**Biaxial strain in the (11-20) plane required for a target volume per atom in Li2TaNbO6 (R-3)**

Calculations with PBE, carried out in VASP 6.6.1, were used to determine the biaxial strain in the (11-20) plane at which the volume per atom of Li2TaNbO6 (R-3) equals 10.396 Å³ within 0.030 Å³. The search is restricted to the computed settings, namely -4.5, -3, -1.5 and 0 %.

A first calculation at 0 % gives 10.856 Å³. As stretching a crystal usually gives it more volume, and the value obtained so far was too high, the search continued with −1.5 %. The result was 10.623 Å³. A straight line through the last two runs reaches the target at about −3.0 %. The nearest available setting is −3 %, which gives 10.392 Å³. The result is close enough to 10.396 Å³, so no further runs are needed. The search took three runs.